The question here is which strain along [001] under uniaxial stress sets the density of SrTiO3 (cubic perovskite) to 5.252 g/cm³, within 0.004 g/cm³, and we answer it with PBEsol calculations in Quantum ESPRESSO. Only the settings -3, -2, -1 and 0 % are open to calculation.

The search begins at 0 %, where the result is 5.164 g/cm³. The current result is too low. It is known that stretching a crystal usually lowers its density. The search accordingly steps to -2 %, where the value becomes 5.221 g/cm³. A straight line through the two latest results crosses the target near -3.1 %. We therefore calculate at -3 %, the nearest setting, and get 5.249 g/cm³. This is close enough to the target of 5.252 g/cm³, which ends the search after three runs.